**The biaxial strain in the (001) plane at which SiO2 (C222_1) reaches a target in-plane stress**

At which biaxial strain in the (001) plane does the in-plane stress of SiO2 (C222_1) come to 0.55 GPa, within 0.10 GPa? Calculations with PBEsol in Quantum ESPRESSO are used to answer this. Calculations are available only at the following settings: -2, -1, +1 and +2 %.

The first setting tried is -2 %, and the value there is -1.26 GPa. As the result to date is too low, and because more stretching needs more tensile stress, the search moves to +1 %. This gives 0.57 GPa. As this falls within the tolerance, the search is complete. By interpolation, the value would be exactly 0.55 GPa at about +0.97 %.